Among 17 crystals of two elements, the aim is one with a band gap of 3.1 eV, within 0.2 eV. Candidates are calculated one after another with r2SCAN+D4 in the unnamed code.

The candidates and their known mean atomic masses are as follows.

```
candidate     structure  mean atomic mass (u)
Ga2O3          corundum                    37
Si3N4            P6_3/m                    20
La2S3              Pnma                    75
ScF3               R-3c                    25
CeO2           fluorite                    57
NaSe           P6_3/mmc                    51
CrCl2              Pnnm                    41
TiO2               C2/m                    27
SnBr4            P2_1/c                    88
SnSe              Fm-3m                    99
TiGe2              Fddd                    64
CoSb3      skutterudite                   106
TiBr3               P-1                    72
LiI           rock salt                    67
InP         zinc blende                    73
Cu3N          ReO3 type                    51
PbS           rock salt                   120
```

Earlier results for crystals of two elements show that those with a higher mean atomic mass mostly have a smaller band gap. I used this to choose the candidates.

The search begins with CoSb3, whose band gap is 0.5 eV. That is too low, so the next candidate has a lower mean atomic mass: TiBr3, at 72 u. It gives 0.5 eV. Below the target. CrCl2 has a lower mean atomic mass, 41 u, and gives 0.9 eV. The result is below the target, so I took Si3N4, with a lower mean atomic mass of 20 u. It gives 5.0 eV. A linear estimate through the last two results puts the mean atomic mass at about 30 u. The nearest remaining crystal, TiO2 at 27 u, gives 3.2 eV. This crystal is the one being sought, so the search ends after five runs.